To find the biaxial strain in the (001) plane at which HfN (rock salt) has an in-plane stress of −26.09 GPa (within 2.00 GPa), I did a series of SCAN runs with VASP. The set-up only allows runs at -3, -1.5, +1.5 and +3 %, so I can't check any intermediate values.

A first calculation at +3 % came out at 17.40 GPa.

Because more stretching needs more tensile stress, a value that is too high tells you which side of the range to search. I therefore went to +1.5 % and got 9.98 GPa.

That was the right direction but not far enough. Continuing to −1.5 % gave −11.13 GPa.

Fitting a straight line to the last two runs points to about −3.6 %. The run at −3 %, as close to that as the settings allow, gave −25.40 GPa.

That falls within the tolerance, so no further runs were needed.